This search looks for the biaxial strain in the (10-10) plane at which the in-plane stress of HfSiO4 (P-6m2) hits 1.7 GPa to within 0.2 GPa, using r2SCAN as implemented in the unnamed code. Runs are possible only at -2, -1, +1 and +2 %.

Starting point: -1 %, which gives -1.1 GPa. The current result is too low. It helps to recall that more stretching needs more tensile stress. Following that, we moved to +1 %, with a result of 1.2 GPa.

Going further in the same direction, we run at +2 % and obtain 2.4 GPa. The search ends without a match. The target of 1.7 GPa lies between the results for +1 % and +2 %, which are neighbouring settings, but neither result is within the tolerance. The closer one is +1 %, with 1.2 GPa. A straight line between the two results reaches the target at about +1.4 %.